# Screening of crystals that contain titanium for a target minimum direct gap

To identify a crystal with a minimum direct gap of 3.084 eV (tolerance 0.060 eV) among 9 crystals that contain titanium, r2SCAN+D3(BJ) calculations were run in the unnamed code for one candidate at a time. Prior to these calculations, the structures were relaxed with r2SCAN.

The mean atomic mass was already known for every candidate and is listed below.

| candidate | structure | mean atomic mass (u) |
|---|---|---|
| HfTi2GeO8 | Pmm2 | 40 |
| La3Ti2N3O4 | I-4m2 | 52 |
| TiO2 | Pnma | 27 |
| ZrHfTi2O8 | Pmm2 | 41 |
| ZrHfTi2O8 | C2/m | 41 |
| ZrTiO4 | C2/m | 34 |
| TiO2 | C2/m | 27 |
| TiGeO4 | Pmn2_1 | 31 |
| KScTi2O6 | Amm2 | 28 |

For crystals that contain titanium, previous results indicated that a higher mean atomic mass was mostly accompanied by a smaller minimum direct gap. This trend was used to choose the next candidate.

The search began with ZrTiO4, which gave 3.857 eV.

The next candidate, ZrHfTi2O8 (Pmm2), was chosen for its higher mean atomic mass of 41 u, because the previous value was too high. It gave 2.701 eV.

The straight line through the previous two results reached the target at a mean atomic mass of about 39 u. Among those left, HfTi2GeO8 was nearest, at 40 u, and its result was 3.051 eV.

With this result, the crystal that was looked for had been found.